We look for the pressure that brings the lattice parameter a of LaCd (CsCl type) to 3.8397 Å (tolerance 0.0030 Å), calculating with PBEsol in CP2K. The calculations can be run at 0, 1, 2 and 3 GPa and at no other settings.

Starting at 3 GPa, the result is 3.8168 Å. Pressure usually shortens the lattice parameters. With the value so far too low, the search continues at 2 GPa, which yields 3.8381 Å. That meets the target of 3.8397 Å: at 2 GPa, the result is 3.8381 Å, after two runs.